Target maximum atomic spin moment of Mn2SeO (P-4m2): scan in biaxial strain in the (001) plane

This section finds the biaxial strain in the (001) plane giving Mn2SeO (P-4m2) a maximum atomic spin moment of 3.31 μB, within 0.01 μB, using PBEsol calculations in Quantum ESPRESSO. The permitted settings are -2, -1, 0, +1 and +2 %. No other values can be requested.

At 0 %, the first calculation yields 3.25 μB. The result is too low. A second point at -2 % is needed to establish the direction. It gives 3.19 μB. The last two runs, joined by a straight line, give an estimate of +2.0 %. At +2 %, the nearest setting available, the result is 3.31 μB. The result matches 3.31 μB within the tolerance. The search ends after three runs.